To find the share of Se replaced by Te at which Sn4Se3S5 (R3m) attains a Poisson's ratio of 0.27, within 0.01, we performed a series of PBE calculations with the unnamed plane-wave code. Since runs are possible only at 0, 33.3, 66.7 and 100 %, the answer is restricted to these values.

Starting at 0 %, we obtain 0.24.

The opening run used an extreme setting and fell short of the target. This left settings on only one side to test, so 33.3 % was tried next and yielded 0.25.

From a linear estimate through the previous two runs, the target should lie at about 100 %. The closest setting that can be used is 100 %, and it gives 0.35.

The target therefore lies between the results at 33.3 % and 100 %, so the next calculation was made at 66.7 %, between the two. It gives 0.27.

This value lies within the tolerance, so the search was complete after four runs.